**Adjusting strain along [001] under uniaxial stress to obtain a given effective hole mass for WMoSe2S2 (Cm)**

I want to find the strain along [001] under uniaxial stress at which WMoSe2S2 (Cm) has an effective hole mass of 0.710 mₑ, within 0.004 mₑ. For this, I run PBE+D3(BJ) calculations in VASP. The set of settings I can compute is fixed to 0, +1.2, +2.4 and +3.6 %, and no other setting can be checked.

My first calculation is at 0 %, with a result of 0.767 mₑ.

+1.2 % is my second choice: the first run sat at one end of the available settings and returned a value that was too high, so the remaining options all lie on one side. The run with +1.2 % gives 0.739 mₑ.

I estimate the target at about +2.4 % with a straight line through the previous two runs. Running at +2.4 %, the nearest setting, I obtain 0.711 mₑ.

This is close enough to 0.710 mₑ, so no further run is needed.